### Results of the mean nearest-neighbour distance search over crystals that contain cobalt

To find which of 15 crystals that contain cobalt reaches a mean nearest-neighbour distance of 2.4416 Å (within 0.0200 Å), I calculated candidates one after the other using MACE-MPA-0 in MACE. Below is the mean atomic mass of each candidate, which was known beforehand.

```
candidate        structure  mean atomic mass (u)
Co3PtSi2Ge2           Amm2                 71.66
CoCuAs2P2              P-1                 55.71
Co2Pt3Ru2Si2Ge2       P3m1                100.61
CaCoO2              P4/mmm                 32.75
MnCoNiGe             F-43m                 61.30
Co8CN                Fm-3m                 49.75
CoPtSeS              P-6m2                 91.26
HfV2Co2             I4/mmm                 79.65
Al2CoPt               Imm2                 76.99
CoNi2Cu4              Imm2                 61.50
Co2NiCu2              Immm                 60.73
TiCo3Ir3Mo           P-4m2                112.16
CoNiPt2               Cmmm                126.95
CoNiIrSi6             P3m1                 53.15
MnFeCo6Ni6Pt2        I-42m                 75.42
```

The guide here was a trend from earlier results for crystals that contain cobalt, in which a higher mean atomic mass mostly comes with a larger mean nearest-neighbour distance.

1. First up was Co8CN, with a result of 1.9896 Å.
2. To bring the value up, I chose TiCo3Ir3Mo, with a higher mean atomic mass of 112.16 u, and it gave 2.6307 Å.
3. Going by a straight line through the last two results, a mean atomic mass of about 93.75 u should hit the target. That made CoPtSeS, with 91.26 u, the next choice, and it gave 2.4853 Å.
4. A linear estimate from the last two results gives a mean atomic mass of about 84.98 u. The nearest candidate still left was HfV2Co2 (79.65 u), which gave 2.4360 Å.

Since this is within the tolerance, this crystal is the answer, found after four runs.